Which pressure gives Zr3Hf3Al6C10 (P3m1) a mean nearest-neighbour distance of 2.1368 Å, within 0.0020 Å? To find out, we calculate the mean nearest-neighbour distance with PBE in GPAW at several settings. The choice is restricted to 0, 2.5, 5 and 10 GPa, since these are the only settings at which a run can be made.

The search opens with a run at 0 GPa, which gives 2.1456 Å. So far the value is too high. Physics gives a clear hint here: pressure usually brings the atoms closer together. Following that hint, we move to 2.5 GPa and obtain 2.1369 Å. This result lies within the tolerance, which completes the search.